To find the biaxial strain in the (0001) plane at which Cr4AlGaC2 (P-6m2) attains a volume per atom of 10.95 Å³, within 0.01 Å³, we performed a series of PET-MAD-S 1.6 calculations with UPET 0.3.1. Since runs are possible only at -1, -0.5, 0, +0.5 and +1 %, the answer is restricted to these values.

An initial calculation at 0 % yields 10.88 Å³. It is known that stretching a crystal usually gives it more volume. As the current result was too low, this pointed to +0.5 % as the next setting, and the run there gave 10.95 Å³. This is close enough to the target of 10.95 Å³ to fall within the tolerance, which ended the search.